The question is at which share of Al replaced by Mn the net spin moment per atom of AlNi (CsCl type) reaches 2.187 μB, within 0.080 μB. I answer it with PBE calculations in CP2K. For the structures, I rely on relaxations done with PBEsol before the present calculations. I can run the calculations at 25, 50, 75 and 100 % and at no other settings.

I start at 50 % and get 1.072 μB. That is too low, and one run does not tell me which way to go, so I make a second run at 75 %. It gives 1.645 μB. Going by a straight line through the last two points, the target lies at about 99 %. So I take 100 %, the nearest setting, which gives 2.179 μB. That result is close enough to 2.187 μB, and the search ends after three runs.